Sb2S3 (single layer): biaxial strain in its plane required for a target electron affinity

Calculations with PBE in VASP determine at which biaxial strain in its plane the electron affinity of Sb2S3 (single layer) reaches 4.648 eV within 0.010 eV. Runs exist for 0, +0.8, +1.6 and +2.4 % and for no other setting.

We start at 0 %, which gives 4.397 eV.

The value from the first run, made at an extreme setting, is below the target. The search therefore moves to the settings on one side, starting with +0.8 %, which gives 4.477 eV.

A straight line through the last two runs reaches the target at about +2.51 %. The nearest available setting, +2.4 %, gives 4.645 eV.

The target of 4.648 eV is thus met within tolerance, after three runs.